## Worked example: which biaxial strain in the (0001) plane yields the wanted density for NiRu (R-3m)

The density of NiRu (R-3m) depends on the biaxial strain in the (0001) plane. We look for the biaxial strain in the (0001) plane at which it equals 10.773 g/cm³, within 0.020 g/cm³. All runs use PBE in VASP. The calculations are limited to the settings -1, 0, +1 and +2 %.

We begin at 0 %. The result is 10.615 g/cm³. The value so far is too low. We know that stretching a crystal usually lowers its density. This tells us which side to search. The next setting is -1 %, and it gives 10.765 g/cm³. That is close enough to 10.773 g/cm³. No further run is needed.